### Picking out one of the crystals of space group I-42m that contain oxygen by its density

So here's the problem: of 11 crystals of space group I-42m that contain oxygen, which one has a density of 6.488 g/cm³, to within 0.100 g/cm³? We'll compute the density one candidate at a time, with WC in SIESTA. For each candidate the mean atomic mass is already available, as listed below.

\begin{tabular}{lr}
\hline
candidate & mean atomic mass (u) \\
\hline
NaLaGe2O6 & 40.3 \\
NaLaHf2O6 & 61.5 \\
NaLaSn2O6 & 49.5 \\
K3TaO8 & 35.5 \\
ZrHf2TiO8 & 52.0 \\
BeCd3O4 & 51.3 \\
Hf2TiSnO8 & 54.3 \\
BaSrZr2O6 & 50.3 \\
BeCo3O4 & 31.2 \\
Hf2TiNbO8 & 52.1 \\
KScRu2O6 & 38.2 \\
\hline
\end{tabular}

We can lean on what is known for crystals of space group I-42m that contain oxygen. There, those with a higher mean atomic mass have mostly shown a higher density, and this guides the choice. We start with KScRu2O6, and its density comes out at 5.636 g/cm³. We're under the target, so the next candidate should have a higher mean atomic mass. NaLaGe2O6 has 40.3 u, and it comes out at 6.120 g/cm³. Too low. We go to a higher mean atomic mass and take NaLaSn2O6, whose mean atomic mass is 49.5 u. That gives 6.236 g/cm³. The result is below the target, so we pick a crystal with a higher mean atomic mass, namely BeCd3O4 at 51.3 u, and get 6.449 g/cm³. So this crystal is the match, and the search ends after four runs.